For VWC2 (Pmm2), we look for the share of C replaced by B that gives a lattice parameter b of 2.8796 Å within 0.0006 Å. The lattice parameter b is calculated with PBE, using GPAW 26.7.0. Runs can be done at 0, 6.25, 12.5 and 25 %, and at no other setting.

Run 1 is at 25 % and gives 2.8926 Å. The result of the first run, made at the edge of the range of settings, was above the target. This leaves settings on one side only. Of these, 6.25 % is run next, with the result 2.8813 Å. Continuing in the same direction, we run at 0 %. The result is 2.8797 Å. The value is close enough to the target of 2.8796 Å, so no further run is needed.